Which of 17 crystals that contain indium reaches a Young's modulus of 178 GPa? A deviation of up to 6 GPa is accepted. The candidates are calculated one after the other, using PET-OMat-S in UPET. The formation energy of each candidate is known from earlier calculations. The values are listed below.

```
candidate             formation energy (eV/atom)
Ga2InSbP2 (Imm2)                          -0.223
AlIn6Sb4P3 (R3m)                          -0.121
Mn3In2Re3C2 (P-4m2)                        0.176
GaIn7Sb7N (Cm)                            -0.006
Ga3InSb4 (Amm2)                           -0.119
In5Ni2Ag2Bi (P3m1)                         0.001
AlGa2InS6 (R3)                            -0.614
AlIn2As2N (Imm2)                          -0.163
Y2AlInN4 (P3m1)                           -1.003
GaInBi2 (P3m1)                             0.054
NaIn3 (Fm-3m)                             -0.104
In4Ni (I4_1/a)                            -0.053
AlGaIn2Sb2As2 (Pmm2)                      -0.188
AlGaInAs3 (Pmm2)                          -0.332
AlIn6Sb5As2 (R3m)                         -0.141
Sc2Al2GaInN6 (Cm)                         -1.062
ScZr2InN4 (Cmmm)                          -1.251
```

Guide for the search: earlier results for crystals that contain indium. In these, the Young's modulus is mostly lower where the formation energy is higher.

Run 1: NaIn3. Result: 12 GPa.

The last result is too low. A crystal with a lower formation energy is next. This is Sc2Al2GaInN6, with a formation energy of -1.062 eV/atom. It gives 177 GPa.

Its value meets the target of 178 GPa within the tolerance. The search stops with this crystal.